# Adjusting strain along [110] under uniaxial stress to bring MgHg4Te4Se (I-4) to a target transverse strain

Target for MgHg4Te4Se (I-4): a transverse strain of -0.524 %, within 0.050 %. I vary the strain along [110] under uniaxial stress and calculate each setting with MACE-MPA-0 in MACE 0.3.16. I can only run the calculations at -1.5, -0.75, +0.75 and +1.5 %.

First run at -0.75 %: 0.269 %. A crystal that is stretched in one direction usually shrinks across it. With the current value too high, that points me to +0.75 %, and the run there gives -0.267 %. From a straight line through the last two runs the target should lie at about +1.47 %. At +1.5 %, the closest I can use, I get -0.535 %. The result matches the target of -0.524 % closely enough, so I end the search.

I list the runs above again in the table, in the order in which they were made.

| strain (%) | transverse strain (%) |
|---|---|
| -0.75 | 0.269 |
| 0.75 | -0.267 |
| 1.5 | -0.535 |